### Looking through crystals of four elements for a set value of density of states near the Fermi level

Runs with PBE in SIESTA 5.4.2 are made on 12 crystals of four elements, one candidate at a time, to find one with a density of states near the Fermi level of 0.228 states/eV per atom to within 0.020 states/eV per atom. The table below gives the mean nearest-neighbour distance of every candidate, taken from earlier calculations.

<table>
<tr><th>candidate</th><th>structure</th><th>mean nearest-neighbour distance (Å)</th></tr>
<tr><td>BaNi2GeSn</td><td>I4mm</td><td>2.6375</td></tr>
<tr><td>KLaNb2O6</td><td>P4/mmm</td><td>2.1835</td></tr>
<tr><td>Y2AsTe2S</td><td>P-3m1</td><td>2.9189</td></tr>
<tr><td>Cd2FeAgO4</td><td>P2/m</td><td>2.1578</td></tr>
<tr><td>La2NiPdSi4</td><td>Amm2</td><td>2.5775</td></tr>
<tr><td>LiY3Hg2Pd2</td><td>R-3m</td><td>2.8504</td></tr>
<tr><td>Zr2Hf2C3N</td><td>R-3m</td><td>2.3002</td></tr>
<tr><td>AlNiPtAs</td><td>Pmn2_1</td><td>2.4710</td></tr>
<tr><td>TiFePdSi2</td><td>I-4m2</td><td>2.4255</td></tr>
<tr><td>Zr2HfAlN4</td><td>I-4m2</td><td>2.1548</td></tr>
<tr><td>CsKCr4As4</td><td>C2/m</td><td>2.6318</td></tr>
<tr><td>CaOsSeO2</td><td>P4/mmm</td><td>2.2668</td></tr>
</table>

Among crystals of four elements, a larger mean nearest-neighbour distance has mostly gone with a higher density of states near the Fermi level in earlier results. The search uses this as a guide.

Starting with Y2AsTe2S: 0.795 states/eV per atom. Too high. Moving to a smaller mean nearest-neighbour distance, we try CaOsSeO2 (2.2668 Å), which gives 0.421 states/eV per atom. As the result is above the target, the next candidate should have a smaller mean nearest-neighbour distance. Zr2HfAlN4, at 2.1548 Å, comes out at 0.207 states/eV per atom. By a linear estimate the target sits at a mean nearest-neighbour distance of about 2.1658 Å, so the next candidate is Cd2FeAgO4, with 2.1578 Å, the nearest of those left. Result: 0.238 states/eV per atom. That matches the target of 0.228 states/eV per atom. Search closed after four runs.